**Screening films that contain tellurium for a required work function**

The task is to find which of 11 films that contain tellurium has a work function of 4.407 eV, within 0.020 eV. The work function is computed with PBEsol in the unnamed code, one candidate at a time. Previous calculations provide the mean nearest-neighbour distance for every candidate:

```
candidate          crystal structure                     film  mean nearest-neighbour distance (Å)
In5TlTe3(110)                      –  12 Å, Tl at the surface                               2.9544
Te11Se(001)                       C2                   17.7 Å                               2.8706
In2Te(110)                      C2/m                   12.4 Å                               2.9599
Hf5Ge3Sn2Te5(100)                  –  10 Å, Sn at the surface                               2.8432
YbTe(001)                  rock salt                   12.5 Å                               3.0429
CrTe(11-20)                NiAs type                    8.1 Å                               2.6932
Sn3Te2Se(10-10)                P-3m1                    3.8 Å                               2.8573
Pd2Te3(10-10)                    R-3                    8.1 Å                               2.6136
HfGeTe(100)                   P4/nmm                    7.7 Å                               2.7733
GeSnSb2Te5(010)                   Cm                    9.2 Å                               2.8641
ZrInAgTe3(010)                P2_1/m                    6.1 Å                               2.8005
```

For films that contain tellurium, previous results indicate that the work function mostly falls as the mean nearest-neighbour distance rises: a larger mean nearest-neighbour distance tends to mean a smaller work function. The choice of candidate follows this trend.

We start with Hf5Ge3Sn2Te5(100). It gives 4.299 eV. That is below the target, so the next candidate should have a smaller mean nearest-neighbour distance: HfGeTe(100), whose mean nearest-neighbour distance is 2.7733 Å. It gives 4.405 eV. This is close enough to the target, and the search among the candidates ends here after two runs.